In this exercise, the biaxial strain in the (0001) plane is varied until the strain normal to the plane of Ti3Co3SiGe2 (P-6) lies within 0.20 % of -1.05 %. The strain normal to the plane is calculated with PBE in CP2K 2026.2. Keep in mind that calculations are possible at -2, -1, +1 and +2 % only.

The first run, at +2 %, gives -2.04 %. So far the result is too low, and it is known that a crystal that is stretched in a plane usually gets thinner across it. The search therefore continues with +1 % and obtains -0.97 %. With this, the result is within the tolerance and we stop after two runs. If one interpolates between the runs, -1.05 % itself falls at about +1.07 %.